## Finding the pressure at which CuRh2Se4 (spinel) reaches a target change in volume per atom

For CuRh2Se4 (spinel), a change in volume per atom of -7.986 % is wanted, within 0.400 %. The pressure that gives it is found from PET-OMAD-S calculations in UPET 0.3.1. Only the settings 5, 10, 15 and 20 GPa are available for runs.

A first run at 5 GPa gives -4.527 %. Too high a value was returned by the first run. That run had been made at an extreme setting. For this reason the remaining candidates all lie on one side, and 10 GPa is taken next. The result is -7.880 %. This is within the tolerance, and the search ends.